I searched 12 crystals that contain silicon for a mean nearest-neighbour distance of 1.91 Å, allowing 0.01 Å. The calculations were made with rigid-ion Morse in LAMMPS, one candidate after another. The mean atomic mass is already known for every candidate and is listed below:

| candidate | structure | mean atomic mass (u) |
|---|---|---|
| TiSiO4 | P4_122 | 23.32 |
| TiSiO4 | P6_3mc | 23.32 |
| SiSn3O8 | P3m1 | 42.68 |
| TiSi2SnO8 | P3m1 | 29.23 |
| SrLi2SiO4 | P3_121 | 24.20 |
| CaCoSi2O6 | C2/c | 25.12 |
| Si3SnO8 | Pmm2 | 27.58 |
| SiGe2SnO8 | C2/m | 35.00 |
| Zr3SiO8 | P-43m | 35.81 |
| TiSi2SnO8 | Pmmm | 29.23 |
| Si3GeO8 | P-4m2 | 23.74 |
| Mg3CoSi2O8 | Pmc2_1 | 22.57 |

The search was guided by a trend seen in earlier results for crystals that contain silicon, namely that a higher mean atomic mass mostly comes with a larger mean nearest-neighbour distance.

For CaCoSi2O6, the first candidate, the result was 1.71 Å.

As the value was too low, I moved to Zr3SiO8, whose mean atomic mass of 35.81 u is higher. It gave 1.91 Å.

This crystal is therefore the one sought, found after two runs.